Using the unnamed code with PBE+D3(BJ), runs at several settings were made to find the strain along [100] under uniaxial stress at which the transverse strain of AlInSe2 (Cm) is 1.515 %, within 0.200 %. Only the settings -2, -1, +1 and +2 % were available for the runs.

The first run, at −2 %, gives 1.901 %. Physics gives a clear hint here: a crystal that is stretched in one direction usually shrinks across it. With the value too high, the next setting to try was +1 %, and it produced −0.798 %. With the target between the results for −2 % and +1 %, the setting −1 %, which lies between these two, was tried next and gives 0.915 %. Neither −2 % nor −1 % meets the tolerance, although the target of 1.515 % lies between their results and the two settings are neighbours. The closest result is 1.901 %, from −2 %. Drawing a straight line between both results gives about −1.6 % for the target.